Which of 13 crystals that contain lead has a Young's modulus of 60.1 GPa, within 9.0 GPa? We calculate the Young's modulus one candidate at a time with MACE-MPA-0 in MACE.

For each candidate, the volume per atom from earlier calculations is listed here.

| candidate | structure | volume per atom (Å³) |
|---|---|---|
| V4ZnPbC2 | P-6m2 | 13.21 |
| Sr2HfPbO6 | P4/m | 14.61 |
| Ge3Sn4Pb3 | Imm2 | 33.59 |
| Ba3Ta2PbO9 | P-3m1 | 16.47 |
| PbZrO3 | cubic perovskite | 14.89 |
| PbSbAsO6 | P312 | 14.27 |
| Si3PbC4 | P3m1 | 12.41 |
| TiTa2RuPb4O12 | I4/mmm | 13.32 |
| SnPb5O8 | P4_22_12 | 19.14 |
| ZrSnPb2Se6 | Cm | 34.82 |
| Si5PbC6 | P3m1 | 11.79 |
| CaPbO2 | Pmma | 17.13 |
| Cd2PbS3 | P-3m1 | 22.72 |

Among crystals that contain lead, a larger volume per atom has mostly gone with a lower Young's modulus in earlier results, and this guides which candidate we try. Candidate one: PbSbAsO6. Result: 122.2 GPa. The value is above the target. A larger volume per atom is therefore sought, and SnPb5O8 (19.14 Å³) is calculated next, giving 41.2 GPa. Drawing a straight line through the two latest results gives a volume per atom of about 18.00 Å³. We take CaPbO2, at 17.13 Å³ the closest of those left, and get 61.4 GPa. This crystal meets the target, and the search ends after three runs.